Calculations with PBE+D3(BJ) in VASP 6.6.1 were made to find at which strain along [001] under uniaxial stress the band gap of Sb2Te3 (Pnma) would come to 0.296 eV, with a tolerance of 0.010 eV. No settings other than -2.4, -1.2, 0 and +2.4 % could be used for the runs.

The first run, at +2.4 %, gave 0.425 eV. The first run used the extreme setting at one end of the available range, and its value was already too high. Only settings on one side of it could therefore bring the value down, and the next run used 0 %, which gave 0.342 eV. By a linear estimate through the last two points, the target lay at about −1.3 %. At −1.2 %, the nearest setting that could be used, the result was 0.301 eV. With this value inside the tolerance, the search was complete after three runs.